For CsMn2P2 (I4/mmm), the biaxial strain in the (001) plane is varied until the calculated strain normal to the plane equals −0.675 % within 0.100 %. All runs use LDA in CP2K. Calculations are available only at the settings -1.6, -0.8, +0.8 and +1.6 %.

Starting at −0.8 %, the calculation produces 0.655 %.

The value so far is too high. Since a crystal that is stretched in a plane usually gets thinner across it, the next run used +0.8 %, which gave −0.649 %. This meets the target of −0.675 % within the tolerance, and the search concludes after two runs.